Using Stillinger-Weber in LAMMPS, we searched for the biaxial strain in the (0001) plane giving a density of 4.286 g/cm³ for Zn6SeS5 (P3m1), to within 0.006 g/cm³. The search was limited to the settings for which runs were possible, namely -1.5, -0.75, 0, +0.75 and +1.5 %.

The search began at 0 %, with a result of 4.300 g/cm³. So far the value had been too high. As stretching a crystal usually lowers its density, the search continued at +0.75 %, where the result was 4.268 g/cm³. Between the neighbouring settings 0 % and +0.75 % the result passed the target of 4.286 g/cm³, but both values were outside the tolerance. We therefore recorded 0 %, whose value of 4.300 g/cm³ was closest, and noted that a straight line between the two results reached the target at about +0.33 %.